There are 11 candidates, all crystals of three elements. The goal is a volume per atom of 16.749 Å³, with a tolerance of 0.700 Å³. Calculations use r2SCAN in VASP, one crystal at a time.

For every candidate, the mean atomic mass is already known:

| candidate | structure | mean atomic mass (u) |
|---|---|---|
| CuBiBr4 | R-3m | 99 |
| RbBiF4 | R-3m | 62 |
| Ni3RhRu | Cm | 76 |
| RbAgF3 | I4/mcm | 50 |
| BaGaSn4 | P3m1 | 114 |
| Au2SnBi | P-6m2 | 180 |
| ZrSiO4 | P2_12_12 | 31 |
| GaB2As3 | Imm2 | 53 |
| TlAg2Se2 | I4/mmm | 116 |
| Cd5Hg3Te8 | Pm | 137 |
| In2PbO4 | Ama2 | 72 |

For crystals of three elements, mean atomic mass and volume per atom tend to rise together. Earlier results show a higher mean atomic mass mostly paired with a larger volume per atom. This steers the choice. BaGaSn4 is calculated first. It gives 29.058 Å³. The result is too high. Next is RbAgF3, with a lower mean atomic mass (50 u). It gives 16.510 Å³. This is the crystal sought. The search ends.